# Looking through crystals that contain indium for the right elastic constant C13

Which of these 9 crystals that contain indium has an elastic constant C13 of 54.6 GPa, within 3.0 GPa? We calculate the elastic constant C13 one candidate at a time with PBEsol in the unnamed plane-wave code. Here is the mean nearest-neighbour distance of every candidate, as found in earlier calculations.

| candidate | structure | mean nearest-neighbour distance (Å) |
|---|---|---|
| In7Sb2As4P | R3m | 2.642 |
| InCuO2 | P6_3/mmc | 1.910 |
| Sc4InN5 | I4/m | 2.188 |
| AlGaIn2Se6 | R3 | 2.584 |
| SrMg2ZnIn | I4mm | 2.877 |
| AlGa3In2N6 | P31m | 1.950 |
| In4CuPd | P4/mmm | 2.723 |
| InCuC2O6 | R-3 | 1.473 |
| Ca2In3As3 | P4mm | 2.968 |

For crystals that contain indium, past results suggest that a lower elastic constant C13 usually comes with a larger mean nearest-neighbour distance. We pick candidates with that in mind.

The search opens with In7Sb2As4P. Its elastic constant C13 is 30.8 GPa.

Since we fell short, the next candidate is Sc4InN5, whose mean nearest-neighbour distance is smaller at 2.188 Å. It comes out at 120.6 GPa.

From the last two points, a straight line suggests a mean nearest-neighbour distance of about 2.522 Å. We picked AlGaIn2Se6, the closest remaining candidate at 2.584 Å, and got 44.5 GPa.

The search ends here without a match. Going by the results so far and the rule that guided the search, the crystal we want should have a mean nearest-neighbour distance between 2.188 Å and 2.584 Å, but none of the untried candidates falls in that range. The closest result came from AlGaIn2Se6, at 44.5 GPa.